Runs with PBE in the unnamed code were made to find the share of N replaced by S at which HfN (rock salt) had a distance to the site's neighbours of 2.485 Å, within 0.005 Å. The workflow allowed runs at 0, 3.7, 6.25 and 12.5 % and at no other settings.

The first run, at 0 %, gave 2.274 Å. A value that was too low came from the first run, which had used the setting at the end of the range. The search therefore continued with 6.25 % on the only side left, and this run gave 2.469 Å. The change was in the right direction but too small. A run further on, at 12.5 %, gave 2.482 Å. This value was accepted as within the tolerance, which ended the search.